# Ir (hcp): the pressure required for a specified mean nearest-neighbour distance

To locate the pressure giving a mean nearest-neighbour distance of 2.662 Å (within 0.002 Å) for Ir (hcp), a series of LDA calculations was run in VASP. The grid of settings comprised 0, 5, 10, 15 and 20 GPa only.

The first run, at 0 GPa, gave 2.701 Å.

The value obtained so far was too high. Since pressure usually brings the atoms closer together, the next run used 5 GPa, which gave 2.690 Å.

According to a linear estimate based on the last two runs, the target lay at about 17.7 GPa. The next run was therefore made at 20 GPa, giving 2.662 Å.

This agreed with the target of 2.662 Å within the tolerance, and no more runs were needed after three runs.

The following table summarizes every run carried out for this section, in chronological order.

```
pressure (GPa)  mean nearest-neighbour distance (Å)
0                                             2.701
5                                             2.690
20                                            2.662
```